## Tuning the minimum direct gap of Pb2CBr2O3 (P4/mbm) by pressure

For Pb2CBr2O3 (P4/mbm), we look for the pressure that gives a minimum direct gap of 3.71 eV within 0.01 eV, using HSE06@PBE calculations in GPAW. We take the crystal structures as relaxed with r2SCAN and do not relax them again. Runs are possible only at 0, 2.5, 5 and 7.5 GPa, and the search therefore stays within this set.

We start at 5 GPa and obtain 3.68 eV.

The result falls short of the target. We test 2.5 GPa to learn which way the value moves and get 3.71 eV. This is close enough to the target of 3.71 eV, and the protocol ends after two runs.